**Finding the pressure that gives HfRh3 (Cu3Au type) a chosen density**

We want to find the pressure at which HfRh3 (Cu3Au type) has a density of 13.96 g/cm³, give or take 0.03 g/cm³. The runs use r2SCAN in GPAW. We can run the calculation at 0, 4, 8 and 12 GPa, and at no other setting.

The first run, at 0 GPa, gives 13.33 g/cm³.

The result so far is too low, and pressure raises the density. On that basis the search continues with 8 GPa, which returns 13.76 g/cm³.

The last two points, joined by a straight line, suggest about 11.7 GPa. We take the nearest available setting, 12 GPa, which gives 13.96 g/cm³.

This is within the tolerance, so the search ends here.